We want the share of F replaced by H at which NaF (rock salt) has a Young's modulus of 78 GPa, give or take 2 GPa. I used PET-OMAD-S in UPET to find it. At the moment the only settings I can compute are 0, 25, 50, 75 and 100 %.

Starting at 100 %, I got 43 GPa. Since the first run already used a setting at the end of the range, there was nowhere to go but back. Its value had been too low. I moved to 75 %. That run gives 56 GPa. Drawing a straight line through the last two points puts the target near 33 %. The nearest setting I can use is 25 %. It gives 71 GPa. From the last two runs, a linear estimate gives about 2 %. The closest available choice is 0 %. The result there is 77 GPa. That result meets the target within the tolerance. No further runs are needed.